Problem: find a crystal among 9 crystals of space group Amm2 with a volume per atom of 15.35 Å³, within 0.50 Å³. Method: calculate the volume per atom with r2SCAN in VASP 6.6.1, candidate by candidate. We already know the mean atomic mass of each candidate. The values are these:

\begin{tabular}{lr}
\hline
candidate & mean atomic mass (u) \\
\hline
TiAlRu & 58.64 \\
Zr2VW3Si3 & 96.57 \\
Al3B3SbN5 & 25.43 \\
La2Cd3Pt3 & 150.04 \\
Ti2Ta2NbVC6 & 56.13 \\
Cd4SeS3 & 78.10 \\
Cs2PdBr3Cl & 92.49 \\
Al2InBSb2As2 & 71.62 \\
AlIn3SbP3 & 73.27 \\
\hline
\end{tabular}

In crystals of space group Amm2, as earlier results show, the volume per atom is mostly larger where the mean atomic mass is higher. This points to which candidate to take.

First, Al2InBSb2As2 is calculated. The result is 24.68 Å³.

Since the value is too high, we choose Al3B3SbN5, whose mean atomic mass is lower, at 25.43 u. Its result is 13.50 Å³.

The result is below the target. We therefore turn to a crystal with a higher mean atomic mass, namely Ti2Ta2NbVC6 (56.13 u), and obtain 10.55 Å³.

With Ti2Ta2NbVC6, the value moved away from the target instead of towards it. This shows that the mean atomic mass does not settle the matter alone, and the search continues. Since the value is too low, we choose TiAlRu, whose mean atomic mass is higher, at 58.64 u. Its result is 15.35 Å³.

This is the crystal we were looking for, so the search ends here.